### Crystals of space group Cmmm: screening by formation energy

This entry searches 9 crystals of space group Cmmm for a formation energy of −1.119 eV/atom within 0.070 eV/atom. Each candidate is calculated in turn with PBE in Quantum ESPRESSO.

Known values of mean atomic mass for all candidates:

\begin{tabular}{lr}
\hline
candidate & mean atomic mass (u) \\
\hline
W5Mo & 169.2 \\
RbHf2AlS4O2 & 63.0 \\
Ta4CN3 & 97.2 \\
Mg3PbF8 & 36.0 \\
CoNiF4 & 32.3 \\
Mn2AlGa2 & 55.3 \\
Co3Ni2Ru5 & 80.0 \\
Mn2Ni2N & 48.3 \\
MnZnCl4 & 43.7 \\
\hline
\end{tabular}

Within crystals of space group Cmmm, earlier data link a higher mean atomic mass with a higher formation energy in most cases. This guides the choice, and the rule is not applied beyond crystals of space group Cmmm.

Starting with CoNiF4, the calculated formation energy is −1.682 eV/atom. The next candidate, Mn2AlGa2, has a higher mean atomic mass of 55.3 u and gives −0.060 eV/atom. By linear estimate from the last two results, the target lies near a mean atomic mass of 40.3 u. The closest remaining candidate, MnZnCl4 at 43.7 u, gives −1.086 eV/atom. This crystal is the one sought, and the search ends after three runs.